Among 16 crystals of three elements, we looked for a bulk modulus of 188 GPa to within 9 GPa, calculating one candidate at a time with MACE-MPA-0 in MACE.

Values of volume per atom for all candidates were available from earlier calculations:

```
candidate  structure  volume per atom (Å³)
Al5BSb6         P3m1                 28.03
HfAl8Co4      I4/mmm                 13.75
AlGaRu2       P4/mmm                 13.81
HfVS4             Pc                 17.99
BaSrO4          I422                 15.63
ZnNi3Ru2      P4/mmm                 12.28
In3AuSn           Cm                 25.49
HfGeO4         I-4m2                 12.61
B4PN3          P-43m                  7.62
TiVSi4          F222                 13.22
W4MoN5         P-6m2                  9.86
Nb5VN6           P-6                 11.22
Mg4ZnO5         Immm                  9.75
Ga3InSb4       P-43m                 31.36
ScInO3         P-3m1                 12.13
Co2Ni3Pt3       Pmmm                 12.94
```

Earlier results had shown that, for crystals of three elements, the volume per atom and bulk modulus mostly move in opposite directions, a larger volume per atom going with a lower bulk modulus. This informed the choice.

The first candidate was In3AuSn, and its bulk modulus came out as 38 GPa. The result fell short of the target, so we went to BaSrO4, whose volume per atom of 15.63 Å³ is smaller. It gave 84 GPa. Since the result was too low, we chose W4MoN5, with a smaller volume per atom (9.86 Å³). Its result was 476 GPa. Joining the last two results by a straight line gave a volume per atom of about 14.10 Å³. We took AlGaRu2, the nearest remaining candidate at 13.81 Å³, and got 192 GPa. It was within the tolerance, so this crystal was the one sought and the search stopped.